Using r2SCAN+D3(BJ) in the unnamed code, we look for the pressure at which the density of GaIn3Se3S (P3m1) comes to 5.5 g/cm³, with a tolerance of 0.1 g/cm³. For this question, the available settings are 0, 1, 2 and 4 GPa, and we cannot compute any values in between.

The search starts at 0 GPa, where the result is 5.1 g/cm³. The current value is too low, and pressure raises the density. The next setting is therefore 1 GPa. It returns 5.3 g/cm³.

A straight line through the last two runs reaches the target at about 2.0 GPa. The nearest available setting is 2 GPa, which gives 5.5 g/cm³. The result falls within the tolerance, so no further run is needed.